In this example we had 12 crystals with the half-Heusler structure and wanted to find one with a Grüneisen parameter of 1.631, within 0.030. We calculated the Grüneisen parameter with PET-OMAD-S in UPET, one candidate at a time.

Before starting, we collected the Debye temperature of every candidate from earlier calculations, as shown in the following table.

```
candidate,elastic Debye temperature (K)
LiMgP,578.12
TaFeSb,330.64
CaAuAs,171.19
VRuSi,331.92
ScPdSb,298.22
MgAuSb,194.86
CaAuSb,226.70
HfPdSi,302.08
MgNiBi,272.87
CaAuBi,194.17
MgPdSb,248.09
TiNiGe,472.46
```

Our choice was guided by earlier results for crystals with the half-Heusler structure. In those, a higher Debye temperature had mostly come with a smaller Grüneisen parameter.

Our first calculation was for MgPdSb, which gave 1.800.

We were above the target. Following the rule of thumb, we tried ScPdSb, whose Debye temperature of 298.22 K is higher. The result was 1.611.

This crystal met the target of 1.631 within the tolerance, so we stopped.